Question for this entry: at which share of Si replaced by Hf does the lattice parameter c of SiO2 (rutile) come to 2.8427 Å (within 0.0300 Å)? I answer it with PET-OMAD-S runs in UPET. Runs are possible at 0, 25, 50, 75 and 100 % and at no other setting.

Starting at 50 %, I get 2.9893 Å.

The value is above the target. To find out which way to move, I ran 25 %, which gives 2.8484 Å.

Done. 25 % gives 2.8484 Å, close enough to 2.8427 Å.